The ionisation energy of films that contain caesium and the choice of one crystal to match a target

We searched among 12 films that contain caesium for one with an ionisation energy of 5.76 eV, within 0.06 eV, calculating the ionisation energy of one candidate at a time with PBEsol in GPAW.

Each candidate's mean nearest-neighbour distance had been calculated earlier. The values were as follows.

```
candidate,crystal structure,film,mean nearest-neighbour distance (Å)
CsCl(110),CsCl type,5.7 Å,3.43
Cs2InAgF6(110),Fm-3m,6.4 Å,2.28
CsCNO(100),Pnma,3.9 Å,1.64
CsICl2(10-10),R-3m,7.2 Å,2.77
CsI3(010),Pnma,6.8 Å,3.14
CsRbCl2(110),P4/mmm,13.5 Å,3.30
CsAgCl2(001),Cmcm,11.1 Å,2.74
CsPbI3(010),Pnma,7.1 Å,3.20
Cs2RbI3(110),I4/mmm,3.8 Å,3.72
Cs2HfCl6(111),Fm-3m,6.0 Å,2.69
Cs3I2Br(100),Cmmm,15.7 Å,3.76
CsSi(001),Cmcm,7.8 Å,2.99
```

For films that contain caesium, earlier results indicated that a larger mean nearest-neighbour distance mostly went with a lower ionisation energy. We used this to choose among the candidates.

For the first candidate, Cs3I2Br(100), the calculation gave 4.81 eV.

Since the value was below the target, the search moved to a smaller mean nearest-neighbour distance with CsRbCl2(110), at 3.30 Å, which gave 5.78 eV.

This crystal fell within the tolerance, so the search was complete after two runs.